We looked for the biaxial strain in the (001) plane that brings the minimum direct gap of Mg2ZnCdTe4 (Cm) to 1.065 eV, with a tolerance of 0.010 eV, using WC in GPAW with local orbitals. The geometries were relaxed first, using r2SCAN, and then kept fixed for these calculations. The runs were limited to -1.5, 0, +1.5 and +3 %, so no other settings were available to us.

The run at 0 % comes out at 1.293 eV. The result is too high. With only one point the direction is unclear, so we checked +1.5 % as well: 1.204 eV. Drawing a straight line through the last two results puts the target near +3.8 %, so we ran the closest available setting, +3 %, and got 1.069 eV. This meets the target of 1.065 eV within the tolerance, which ends the search.